I looked for the biaxial strain in the (001) plane at which Zn3Te2S (C222) has a volume per atom of 25.3 Å³, allowing 0.1 Å³ either way, and used PBEsol in VASP for every run. Runs can be done at -2.4, -1.2, 0, +1.2 and +2.4 % and at no other setting.

The search began at 0 %, with a result of 24.8 Å³. The current value is too low. Stretching a crystal usually gives it more volume, so I chose +1.2 % as the next setting. It gave 25.0 Å³. A straight line through the last two runs reaches the target at about +3.0 %. The nearest setting available is +2.4 %, and it gave 25.3 Å³. Since this lies within the tolerance, no further runs were needed. The search took three runs in total.

The runs described above appear in the table below, earliest first.

<table>
<tr><th>strain (%)</th><th>volume per atom (Å³)</th></tr>
<tr><td>0</td><td>24.8</td></tr>
<tr><td>1.2</td><td>25.0</td></tr>
<tr><td>2.4</td><td>25.3</td></tr>
</table>